Calculations at the PBE level in VASP 6.6.1 were used to locate the strain along [001] under uniaxial stress at which MgZn5S6 (Cm) attains a volume per atom of 20.738 Å³, to within 0.010 Å³. Runs can be carried out only at 0, +1, +2 and +3 %, with no intermediate settings.

Starting at 0 %, we obtain 20.671 Å³. So far the value is too low. It is known that stretching a crystal usually gives it more volume, and the search therefore continues with +1 %, for which we obtain 20.742 Å³. With this result inside the tolerance, the search stops, having taken two runs in total.